The task is to identify which of 13 films with (001) faces has an ionisation energy of 7.06 eV within 0.10 eV. Candidates are calculated one after another with r2SCAN, using the unnamed code.

Values of mean nearest-neighbour distance from earlier calculations are given below for all candidates.

```
candidate        crystal structure    film  mean nearest-neighbour distance (Å)
HfGeO4(001)                 I4_1/a  10.6 Å                                1.827
BaTiS4(001)                   C2/c  11.1 Å                                2.318
ZrO2(001)                     Pnma  19.4 Å                                1.997
GeO2(001)                 P4_12_12   7.2 Å                                1.705
KAgSiO3(001)                  C2/c  10.0 Å                                1.862
AlSiP3(001)                   Pnma   6.1 Å                                2.267
Bi2SO2(001)                   Pnnm   5.7 Å                                2.250
Al2Ga2GeO8(001)               C2/m   7.6 Å                                1.811
SiO2(001)                   rutile   9.4 Å                                1.711
AgIO4(001)                  I4_1/a   5.8 Å                                1.890
LuGaO3(001)                   C2/m  17.9 Å                                1.899
ZrHfO4(001)                P-42_1m  12.9 Å                                2.002
NaMgF3(001)                   Pnma  10.7 Å                                2.015
```

For films with (001) faces, a larger mean nearest-neighbour distance has been found in earlier results to go mostly with a lower ionisation energy, and the selection was guided accordingly.

The calculation for Bi2SO2(001), chosen as the first candidate, gives 5.01 eV. As the value falls short of the target, a candidate with a smaller mean nearest-neighbour distance is chosen, namely LuGaO3(001) (1.899 Å), which yields 6.59 eV. A linear estimate from the two most recent results points to a mean nearest-neighbour distance of about 1.795 Å. The nearest remaining candidate is Al2Ga2GeO8(001), with 1.811 Å, for which 6.98 eV is obtained. This crystal is thus the one sought, and no further candidates were calculated. In total, three runs were made.